Locating a desired density of states near the Fermi level among films that contain tantalum

This search covered 9 films that contain tantalum and sought a density of states near the Fermi level of 0.487 states/eV per atom, within 0.020 states/eV per atom. Each candidate was calculated individually with PBEsol using the unnamed plane-wave code. The mean nearest-neighbour distance of each candidate, known from earlier calculations, is listed below.

```
candidate         crystal structure                     film  mean nearest-neighbour distance (Å)
Ta2NbSi2Ge4(001)               C222                    6.7 Å                               2.6302
TaWMo(100)                     I4mm                    7.9 Å                               2.6277
TaGe2(0001)                  P6_222                   13.5 Å                               2.6105
TiTaSi4(100)                   Amm2                    5.3 Å                               2.4850
Ta2CS(11-20)                      –    8 Å, C at the surface                               2.2336
Ta2N(11-20)                   P-31m                   10.5 Å                               2.1074
TaNb3Ru4(010)                     –  12 Å, Nb at the surface                               2.6146
Ta8W(100)                    I4/mmm                    9.8 Å                               2.7339
TiTaSi3Ge(110)                    –   8 Å, Ge at the surface                               2.5180
```

The selection relied on a trend observed earlier for films that contain tantalum: where the mean nearest-neighbour distance was larger, the density of states near the Fermi level was mostly higher as well.

The first candidate was TaGe2(0001), with a calculated density of states near the Fermi level of 0.630 states/eV per atom. The result exceeded the target, so a candidate with a smaller mean nearest-neighbour distance was calculated next. For TiTaSi4(100), with 2.4850 Å, the result was 0.640 states/eV per atom. The result for TiTaSi4(100) moved away from the target, contrary to the rule of thumb, so the mean nearest-neighbour distance did not determine the outcome alone. The search continued. To lower the result, we selected Ta2CS(11-20), whose mean nearest-neighbour distance of 2.2336 Å was smaller, and obtained 0.486 states/eV per atom. The result met the target of 0.487 states/eV per atom within the tolerance, and this crystal was taken as the one sought.